Which of 14 crystals of three elements has a band gap of 1.52 eV, within 0.20 eV? The band gap is calculated with PBEsol+U in VASP for one candidate at a time. The calculations use structures relaxed earlier with PBE.

The mean atomic mass of each candidate is already known:

```
candidate         mean atomic mass (u)
GaBO3 (R-3c)                     25.71
ScBO3 (R-3c)                     20.75
InI3O9 (P6_3)                    49.19
LaCuO2 (R-3m)                    58.61
CuBiS2 (Pnma)                    84.16
Zn2TeS (P6_3mc)                  72.60
TiVO4 (I-4m2)                    27.13
TiV3O6 (R3m)                     29.67
K2MgF4 (I4/mmm)                  25.50
LaOs4Sb12 (Im-3)                138.88
FeI3O9 (P6_3)                    44.66
Rb2MnSe2 (Ibam)                  76.76
YNbO4 (Cmmm)                     40.97
TiCoO3 (R-3)                     30.96
```

Guide for the choice: in earlier results on crystals of three elements, those with a higher mean atomic mass mostly had a smaller band gap. Starting with InI3O9, the calculation gives 2.96 eV. Above target. Rb2MnSe2, whose mean atomic mass is higher at 76.76 u, gives 1.60 eV. This crystal matches the target of 1.52 eV. The search ends after two runs.